Choice of isotropic strain for a target pressure of AlRu (CsCl type)

The pressure of AlRu (CsCl type) should reach 16 GPa, within 1 GPa. The isotropic strain needed for this is found by r2SCAN calculations in the unnamed code. The available settings are limited to -3, -2.5, -2, -1.5, -1 and -0.5 %.

A first run at -3 % gives 24 GPa. The current value is too high, and compressing the lattice raises the pressure. The search therefore moves to -2.5 %, which yields 20 GPa. The last two runs, joined by a straight line, point to about -2.00 %. The nearest setting, -2 %, gives 15 GPa. This lies within the tolerance, and the search is complete.